### Target band gap within crystals that contain lanthanum: candidate search

Which of 13 crystals that contain lanthanum has a band gap of 3.40 eV, within 0.20 eV? Candidates are calculated one after another with PBEsol in GPAW. Structures relaxed beforehand with PBE were used. The mean atomic mass, already known for each candidate, is listed below.

\begin{tabular}{lrr}
\hline
candidate & structure & mean atomic mass (u) \\
\hline
LaLuAl2O6 & R32 & 46.4 \\
La2ScAlO6 & P4/mmm & 44.6 \\
LaYRu4P4 & C2/m & 75.6 \\
Li6LaYBi4 & P2/m & 92.1 \\
LaYAl2O6 & P-3m1 & 37.8 \\
LaAlInAu3 & P2/m & 145.3 \\
LaTi2AgO6 & P4/mmm & 43.9 \\
LaHf2AgO6 & P4/mmm & 70.0 \\
RbLaHf2O6 & Amm2 & 67.7 \\
LaBe2N2Cl & P-6m2 & 36.7 \\
LaPt5 & P6/mmm & 185.7 \\
LaAl4 & I4/mmm & 49.4 \\
LaYSi2O7 & C2 & 36.0 \\
\hline
\end{tabular}

Among crystals that contain lanthanum, a higher mean atomic mass has mostly been found together with a smaller band gap in earlier calculations, and the search is guided accordingly.

LaYSi2O7 is calculated first, giving 4.66 eV. Since the value is too high, RbLaHf2O6 is calculated next for its higher mean atomic mass of 67.7 u. The result is 3.39 eV. With two runs made in total, this crystal is identified as the one sought.